Selecting from crystals that contain silicon by mean nearest-neighbour distance

The question is which of 11 crystals that contain silicon has a mean nearest-neighbour distance of 2.4834 Å to within 0.0300 Å. The mean nearest-neighbour distance is obtained candidate by candidate from PET-OMat-S calculations in UPET 0.3.1. The table below gives the mean atomic mass of each candidate, which is already known.

| candidate | mean atomic mass (u) |
|---|---|
| TiSiO4 (I-4) | 23 |
| HfSi5Ge3C3 (P3m1) | 48 |
| Si5GePb2 (Cmm2) | 78 |
| PdPtSi (P4/nmm) | 110 |
| Si2GeC (P6_3mc) | 35 |
| SiGeSn3C3 (R3m) | 62 |
| Si3Ge6SnPb2 (P31m) | 88 |
| ZnSiCS (P3m1) | 34 |
| Li18Si3Sn5 (P3m1) | 31 |
| ZrHfSiGeO8 (I-4m2) | 42 |
| TiFePdSi2 (I-4m2) | 53 |

Among crystals that contain silicon, a higher mean atomic mass has mostly gone together with a larger mean nearest-neighbour distance in earlier results. This trend, which we apply only within crystals that contain silicon, guides our choice.

We start with ZnSiCS and obtain a mean nearest-neighbour distance of 2.0491 Å. That is too low, so the next candidate should have a higher mean atomic mass: SiGeSn3C3, with 62 u, which gives 2.1078 Å. The value is too low. A higher mean atomic mass should help, so we take Si3Ge6SnPb2, whose mean atomic mass is 88 u, and obtain 2.5514 Å. A linear estimate based on the last two results gives a mean atomic mass of about 84 u, and Si5GePb2, with 78 u, is closest among the remaining candidates. Its result is 2.4861 Å. We have therefore found the crystal in question and can stop here.